I searched for the strain along [001] under uniaxial stress that gives Al5AsP4 (I-4) a mean nearest-neighbour distance of 2.3942 Å, accepting a deviation of 0.0006 Å. All runs used GFN1-xTB with tblite 0.8.0. No settings other than -2.4, -1.2, 0, +1.2 and +2.4 % can be used for the runs.

At 0 %, the calculation gives 2.3957 Å. At this point the result is too high. It is known that stretching a crystal usually moves its atoms apart, so the search moves to −2.4 %. This gives 2.3906 Å. Linearly, the target would be reached at about −0.7 %. The nearest setting available is −1.2 %, and it yields 2.3929 Å. The target of 2.3942 Å falls between the results obtained at the neighbouring settings −1.2 % and 0 %. Neither is within the tolerance, so no setting is found. The closest result is the one for −1.2 %, namely 2.3929 Å. A linear estimate between the two points gives about −0.6 %.